## Choice of a crystal among crystals of space group P4/mmm by density

A density of 5.682 g/cm³, within 0.400 g/cm³, is the target for a search among 9 crystals of space group P4/mmm. The calculations use vdW-DF-cx in SIESTA, one candidate after another.

The table lists the known mean atomic mass of every candidate.

```json
[
  {"candidate": "HgSnTeSe", "mean atomic mass (u)": 131.47},
  {"candidate": "ZrWO4", "mean atomic mass (u)": 56.51},
  {"candidate": "NiPt", "mean atomic mass (u)": 126.89},
  {"candidate": "Al3Ni2", "mean atomic mass (u)": 39.67},
  {"candidate": "Sr2TaFeO6", "mean atomic mass (u)": 50.80},
  {"candidate": "Sn2TeSe", "mean atomic mass (u)": 111.00},
  {"candidate": "WMoO6", "mean atomic mass (u)": 46.97},
  {"candidate": "InPt5Pb", "mean atomic mass (u)": 185.35},
  {"candidate": "TiVN2", "mean atomic mass (u)": 31.71}
]
```

The search is guided by a trend seen in earlier results for crystals of space group P4/mmm: where the mean atomic mass is higher, the density is mostly higher as well. For the first candidate, Sr2TaFeO6, the density comes out as 6.813 g/cm³. This is too high, so the next candidate has a lower mean atomic mass: Al3Ni2, at 39.67 u. It gives 5.087 g/cm³. A straight line through the last two results puts the target at a mean atomic mass of about 43.51 u. Of the crystals left, WMoO6 comes nearest (46.97 u) and gives 5.615 g/cm³. This crystal meets the target of 5.682 g/cm³ within the tolerance and is the one that was looked for.